The aim was to find the share of P replaced by Sb for which the lattice parameter c of GaIn4P5 (Imm2) equals 6.06 Å to within 0.03 Å. To this end, PET-OMAD-S calculations were run with UPET 0.3.1. Calculations can be performed only at the following settings: 0, 40, 60, 80 and 100 %.

The starting point was 0 %, for which 5.79 Å was found.

A value below the target was obtained in the first run, which used a setting at one end of the range. The search is therefore continued on the one remaining side, with 40 %. The result is 6.05 Å. The tolerance is met, and the search is concluded with two runs in total.